For Ag (fcc), the share of Ag replaced by Pd giving a Young's modulus of 115.6 GPa, within 3.0 GPa, was sought. The runs used MACE-MPA-0 in MACE. Runs were available for 0, 25, 50, 75 and 100 %, and only for these.

Starting at 0 %, the calculation returned 71.1 GPa. The value from the first run was too low. That run had used an extreme setting, so all remaining settings lay on one side of it, and 25 % came next, giving 97.2 GPa.

A straight line through the last two runs reached the target at about 43 %. The nearest available setting was 50 %, which gave 99.4 GPa. The last step went the right way but not far enough, so 75 %, further on, was run next. It gave 116.2 GPa. This was within the tolerance, and the search ended after four runs.